Task: among 9 crystals that contain nitrogen, identify one whose mean nearest-neighbour distance is 2.592 Å to within 0.020 Å. The mean nearest-neighbour distance is obtained with rev-vdW-DF2 calculations in VASP, one crystal at a time.

The table gives the known mean atomic mass of each candidate.

| candidate | mean atomic mass (u) |
|---|---|
| Ga2InN3 (P6_3/mcm) | 49 |
| ScB2N3 (R-3c) | 18 |
| Al3B2AsN6 (P3m1) | 22 |
| AlB3As2N2 (Pmm2) | 30 |
| MoN (WC type) | 55 |
| AlB3P2N2 (Pmm2) | 19 |
| B2PN (Pm) | 17 |
| Sr2N (R-3m) | 63 |
| AlBSbN (Pmm2) | 43 |

In earlier results for crystals that contain nitrogen, the mean atomic mass and mean nearest-neighbour distance mostly rise together, a higher mean atomic mass going with a larger mean nearest-neighbour distance. This shapes the choice.

1. We begin with MoN, which gives 2.179 Å.
2. The result is too low, so a crystal with a higher mean atomic mass comes next: Sr2N, with a mean atomic mass of 63 u. It gives 2.598 Å.

This is the crystal we were looking for, so the search ends here.